The aim was to find the biaxial strain in the (0001) plane at which the density of Zn4TeSe2S (P3m1) reached 5.19 g/cm³, within 0.01 g/cm³. This was answered with r2SCAN calculations in GPAW. No runs were possible between or beyond the listed settings, which were 0, +0.8, +1.6 and +2.4 %.

The run at +0.8 % came first and gave 5.13 g/cm³. The result up to this point was too low, and stretching a crystal usually lowers its density. The search therefore went on with 0 %, which gave 5.19 g/cm³. The value lay within the tolerance, which ended the search.